The target is a density of 5.9 g/cm³, within 0.1 g/cm³, among 10 crystals that contain tellurium. We evaluate the candidates singly with r2SCAN in GPAW. The known mean atomic mass of all candidates appears in the table below.

```
candidate   structure  mean atomic mass (u)
LiGaTe2        I4/mcm                 82.97
ZnCu2GeTe4       Aem2                 96.94
Cd3Te2Se        I-4m2                111.90
Ge3SnTe2S2     P4/mmm                 81.99
CdSnTeS           R3m                 97.69
MgZn3Te4         Amm2                 91.36
RhTe2            Pa-3                119.37
Cu2SiTe3         Imm2                 89.66
GaInTe3      P6_3/mmc                113.47
BiTe        rock salt                168.29
```

Earlier work on crystals that contain tellurium shows the density mostly rising together with the mean atomic mass, so candidates with a higher mean atomic mass are expected to have a higher density.

CdSnTeS comes first and gives 6.2 g/cm³.

The result exceeds the target. We therefore pick MgZn3Te4, whose mean atomic mass is lower at 91.36 u, and obtain 5.1 g/cm³.

A linear estimate from the last two results suggests a mean atomic mass of about 95.96 u. Among those left, ZnCu2GeTe4 is closest with 96.94 u. Its result is 5.9 g/cm³.

With this result the search finds its crystal and stops after three runs.